The aim is to find the thickness of a film with (0001) faces at which Co (P6_3/mmc) has a mean nearest-neighbour distance of 2.4721 Å (within 0.0030 Å), using MEAM calculations carried out with LAMMPS. At 4, 6, 9.9 and 13.9 Å, and at no other setting, runs could be performed.

Starting at 9.9 Å, the calculation yields 2.4624 Å. One value that is too low does not indicate how the setting should change, so 6 Å is tried next and gives 2.4566 Å. Going the other way, to 13.9 Å, yields 2.4725 Å. Since this is within the tolerance, no further runs are needed, and the search is complete after three runs.